At which biaxial strain in its plane does the electron affinity of PtSeS (single layer) come to 4.418 eV, within 0.008 eV? Calculations with PBEsol, run in CP2K, are used to settle this. Calculations are limited to a fixed set of settings, namely 0, +1, +2 and +3 %.

At 0 %, the starting point, the result is 4.368 eV.

With the starting setting at the edge of what is available and its result below the target, the search can only proceed in one direction. It moves to +2 %, where the calculation returns 4.469 eV.

A linear estimate based on the last two runs gives about +1.0 %, and the run at the nearest available setting, +1 %, results in 4.416 eV.

This meets the target within the allowed tolerance, and the search ends with three runs in total.